# Finding the biaxial strain in the (111) plane that gives BaSrTi2O6 (Fm-3m) a chosen minimum direct gap

At which biaxial strain in the (111) plane does the minimum direct gap of BaSrTi2O6 (Fm-3m) come to 1.707 eV? The tolerance is 0.010 eV. To answer this, I ran PBE calculations in GPAW. Results can be computed for 0, +1, +2 and +3 %, but not for any other setting.

The first run, at 0 %, gives 1.789 eV. A value above the target at the end of the range leaves only one direction open. The run with +2 % comes next and gives 1.627 eV.

I drew a straight line through the last two results. It meets the target at about +1.0 %. The nearest setting is +1 %, which gives 1.709 eV. The target of 1.707 eV is met within the tolerance. The search took three runs.